To find the pressure at which CaCl2 (rutile) attains a lattice parameter c of 4.1070 Å, within 0.0060 Å, we performed a series of SCAN calculations with VASP. Since runs are possible only at 0, 1.5, 3 and 6 GPa, the answer is restricted to these values.

An initial calculation at 6 GPa yields 4.0227 Å. It is known that pressure usually shortens the lattice parameters. As the current result was too low, this pointed to 3 GPa as the next setting, and the run there gave 4.0654 Å. Drawing a straight line through the last two points suggests that the target is reached at roughly 0.1 GPa. At the nearest available setting, 0 GPa, the calculation yields 4.1493 Å. From a linear estimate through the previous two runs, the target should lie at about 1.5 GPa. The closest setting that can be used is 1.5 GPa, and it gives 4.1063 Å. This value lies within the tolerance, so the search was complete after four runs.